## Adjusting the biaxial strain in the (001) plane to reach a set mean nearest-neighbour distance in LuIn3 (Cu3Au type)

At which biaxial strain in the (001) plane does the mean nearest-neighbour distance of LuIn3 (Cu3Au type) come to 3.0714 Å, within 0.0060 Å? This was determined from PBEsol calculations performed in GPAW. Runs are available at -3.6, -2.4, -1.2 and 0 % and at no other settings.

The first run was performed at 0 % and gave 3.1893 Å. The current result was too high, and given that stretching a crystal usually moves its atoms apart, the appropriate next setting was -2.4 %. This run returned 3.1128 Å.

The last two results, joined by a straight line, point to about -3.7 %. A calculation at the nearest available setting, -3.6 %, gave 3.0745 Å. With this value inside the tolerance, the search was concluded.